Using UPET 0.3.1 with PET-OMAD-S, the shear modulus is calculated for one of 12 crystals of space group Pmm2 after another, until one comes within 4 GPa of 41 GPa. Earlier calculations already give the volume per atom for every candidate, as listed here.

```
candidate	volume per atom (Å³)
PtRuW2	14.769
Al8SbAs6P	23.268
Lu2In3Sn3	24.032
Au6GeSn	17.797
Ti3NbSi2Ge2	15.342
Al2Ga2SbAs3	24.219
AlCu6Pb	13.396
Ga8SbAs6P	23.024
TaNbC2	11.321
In2Cd3Pt3	17.811
Ta2NbMoP4	15.103
In8SbAs6P	28.613
```

The choice here is guided by earlier results for crystals of space group Pmm2, where a larger volume per atom has mostly come with a lower shear modulus.

A first calculation for TaNbC2 yields a shear modulus of 119 GPa. That is above the target. Next comes Al8SbAs6P, with a larger volume per atom of 23.268 Å³, and it gives 36 GPa. The last two results, joined by a straight line, suggest a volume per atom of about 22.548 Å³. Next is therefore Ga8SbAs6P, at 23.024 Å³, the nearest remaining candidate, giving 38 GPa. That is close enough to 41 GPa, which makes this the crystal the search was after.